We want the pressure at which Sn6SeS5 (Amm2) has a volume per atom of 22.471 Å³, within 0.050 Å³. To find it, runs are made with PET-OMAD-S in UPET. A run may be requested at 0, 0.5, 1 and 2 GPa, but not at any other setting.

At 0 GPa, the starting point, the result is 23.418 Å³. As things stand the result is too high. We know that pressure lowers the volume per atom, and this points towards 0.5 GPa. That setting gives 23.140 Å³.

From the last two runs, a linear estimate places the target near 1.70 GPa. The run at 2 GPa, the nearest available, yields 22.438 Å³. That meets the target: at 2 GPa the result is 22.438 Å³, found after three runs.